We look among 9 crystals that contain silver for one whose Debye temperature equals 160.32 K to within 10.00 K. Each candidate in turn receives a MACE-MPA-0+D3(BJ) calculation in MACE.

Each candidate comes with a known mean atomic mass, listed here.

```
candidate   structure  mean atomic mass (u)
SrAgPO4          Cmcm                 41.49
NbAg3Te3Se        R3m                109.79
CuAgS            Cmcm                 67.83
Al2CuAgSe4        I-4                 67.66
MgAgPO4          Cmcm                 32.45
CaAgPO4          Cmcm                 34.70
LiAgS            Cmcm                 48.96
CsAgO            Cmcm                 85.59
Ca3Ag3AsP2        P-6                 64.52
```

The choice of the next candidate follows a trend seen in earlier results for crystals that contain silver: a higher mean atomic mass mostly comes with a lower Debye temperature.

For Al2CuAgSe4, our first candidate, the calculation yields 228.45 K. Since the result exceeds the target, the next candidate has a higher mean atomic mass. We take CsAgO (85.59 u) and find 130.91 K. Since the result falls short of the target, the next candidate has a lower mean atomic mass. We take CuAgS (67.83 u) and find 161.57 K. This crystal matches the target 160.32 K and ends the search after three runs.